**Which of the crystals of space group Pm has the wanted mean nearest-neighbour distance**

Among 8 crystals of space group Pm, which one has a mean nearest-neighbour distance of 2.33 Å (within 0.03 Å)? We compute candidates singly with PBE in VASP. Each candidate comes with a known mean atomic mass, listed below.

```json
[
  {"candidate": "Lu2SiGeO7", "mean atomic mass (u)": 51.1},
  {"candidate": "KLiTe2H2", "mean atomic mass (u)": 50.5},
  {"candidate": "Mo4SiGe7", "mean atomic mass (u)": 76.7},
  {"candidate": "BaZnSeO", "mean atomic mass (u)": 74.4},
  {"candidate": "LaLu2YO6", "mean atomic mass (u)": 67.4},
  {"candidate": "AlGa2BN4", "mean atomic mass (u)": 29.2},
  {"candidate": "Al8As3P5", "mean atomic mass (u)": 37.2},
  {"candidate": "Pb8Te3Se3S2", "mean atomic mass (u)": 146.3}
]
```

For crystals of space group Pm, earlier results link a higher mean atomic mass mostly to a larger mean nearest-neighbour distance. We pick candidates with this in mind.

We start with KLiTe2H2, which gives 2.03 Å. That is too low, so we take a crystal with a higher mean atomic mass: Mo4SiGe7, with 76.7 u. It gives 2.60 Å. Fitting a straight line to the last two results places the target at a mean atomic mass of about 64.3 u. LaLu2YO6, at 67.4 u, is the closest of those left, and its result is 2.25 Å. A linear estimate from the last two results suggests a mean atomic mass of roughly 69.5 u. The closest remaining candidate is BaZnSeO (74.4 u), which yields 2.28 Å. The search uses four runs in total. Its results and its guiding rule narrow the mean atomic mass down to the range between 74.4 u and 76.7 u. The list of untried candidates contains nothing in that range, so we end the search with BaZnSeO as the closest case, at 2.28 Å.